### Solution: choosing the strain along [111] under uniaxial stress that gives AlNi (CsCl type) its wanted volume per atom

Question: which strain along [111] under uniaxial stress gives AlNi (CsCl type) a volume per atom of 11.62 Å³, within 0.02 Å³? It is answered by runs with PBEsol in VASP 6.6.1. At settings other than -1.5, 0, +1.5 and +3 %, no runs are possible.

The first run, at 0 %, gives 11.73 Å³.

Next step: -1.5 %, chosen because the value is too high and stretching a crystal usually gives it more volume. This run gives 11.62 Å³.

Since this lies within the tolerance of the target value, no further runs are needed.